Runs with PBEsol in VASP 6.6.1 search for the thickness of a film with (0001) faces that brings the mean nearest-neighbour distance of SiO2 (P3_121) to 1.595 Å, within 0.001 Å. The available settings are 5.5, 7.3, 9.1 and 10.9 Å, and nothing in between can be run.

A first calculation at 5.5 Å returns 1.578 Å.

Run one took an extreme setting and fell short. Settings on one side are all that is left. Trying 9.1 Å gives 1.595 Å.

Here the search ends, since the result is within the tolerance.